The task is to locate the biaxial strain in the (0001) plane at which ZnTe (wurtzite) reaches a minimum direct gap of 1.355 eV, with a tolerance of 0.004 eV. Calculations were done with PBE+D3(BJ) in GPAW 26.7.0. Runs are available only at 0, +0.8, +1.6 and +2.4 %.

First, at 0 %: 1.363 eV. Run one was made at the end of the range and returned too high a value. That leaves settings on one side only. +1.6 % comes next and gives 1.289 eV. The target lies between the results at 0 % and +1.6 %, so +0.8 %, between the two, is next. It gives 1.342 eV. The search ends without a match. The target of 1.355 eV lies between the results for 0 % and +0.8 %, two neighbouring settings, but neither is within tolerance. The closest is 0 %, with 1.363 eV. A straight line between the two results reaches the target at about +0.30 %.